# SiO2 (rutile): biaxial strain in the (001) plane needed for a given minimum direct gap

At which biaxial strain in the (001) plane does SiO2 (rutile) have a minimum direct gap of 7.776 eV? Tolerance 0.050 eV. Runs use HSE06@PBE in GPAW. Relaxation was done separately, with PBEsol. Settings are limited to -3, -1.5, 0, +1.5 and +3 %. Other values cannot be run.

Run 1, at 0 %, gives 7.514 eV. Under the target. A second setting is needed, +3 %. Result is 7.029 eV. By a straight line through the last two points, the target lies at about -1.6 %. The run at -1.5 %, the closest setting available, gives 7.803 eV. Close enough to 7.776 eV. Search done after three runs.